Calculations with LDA in Quantum ESPRESSO are used to find the pressure at which the mean nearest-neighbour distance of PtTe2 (CdI2 type) equals 2.6696 Å to within 0.0010 Å. Runs can only be made at the following settings: 0, 1.5, 3 and 4.5 GPa.

At 0 GPa, the first calculation yields 2.6921 Å. The result so far is too high, and pressure usually brings the atoms closer together. On that basis the search continues with 1.5 GPa, which returns 2.6844 Å.

Fitting a straight line to the last two results puts the target near 4.4 GPa. A run at 4.5 GPa, the nearest available setting, yields 2.6700 Å. That meets the target of 2.6696 Å within the set tolerance, so no further runs are needed.